We search for the pressure at which the density of states near the Fermi level of Sc2PBr (P4/mmm) equals 1.086 states/eV per atom within 0.004 states/eV per atom, using rSCAN in VASP 6.6.1. Runs can only be done at 0, 4, 8 and 12 GPa. Nothing in between is available.

We start at 0 GPa and obtain 1.147 states/eV per atom. With the first run at an extreme setting giving too high a value, there was only one way to go, and 4 GPa was run next, giving 1.112 states/eV per atom. The linear estimate from the last two runs puts the target near 7.0 GPa. We run at 8 GPa, the closest setting, and obtain 1.086 states/eV per atom. This lies within the tolerance, and the search ends.